The task is to find, among 12 crystals of space group P4/mmm that contain cobalt, a crystal with a minimum optical phonon frequency of 83.4 cm⁻¹, give or take 4.0 cm⁻¹. We compute the candidates one by one with PBEsol in the unnamed code. We already have the volume per atom of every candidate from earlier calculations. The table shows them.

```
candidate  volume per atom (Å³)
In2Co                     18.83
Al5Co4Ru                  11.68
Al2CoNi                   11.53
Fe2CoRu                   11.74
Mn4FeCo3                  10.98
Mn4Co3Pt                  11.96
CoRu                      11.72
Al5CoRu4                  12.84
Ta3Co2Cu                  13.95
Fe5Co4Ni                  11.00
Mn4Co3Ni                  11.29
Mn4Co3Pd                  11.94
```

For crystals of space group P4/mmm that contain cobalt, those with a larger volume per atom mostly have a lower minimum optical phonon frequency. We use this to choose the next candidate.

For Fe5Co4Ni, the first candidate, the minimum optical phonon frequency is 92.5 cm⁻¹. Too high. Next is Al2CoNi, whose volume per atom is larger, at 11.53 Å³. The result is 186.6 cm⁻¹. The result for Al2CoNi moved away from the target, against the rule of thumb. So the volume per atom is not all that counts. We continue. Since the result is too high, the next candidate has a larger volume per atom: In2Co, at 18.83 Å³, giving 81.8 cm⁻¹. The result meets the target of 83.4 cm⁻¹, so this is our crystal.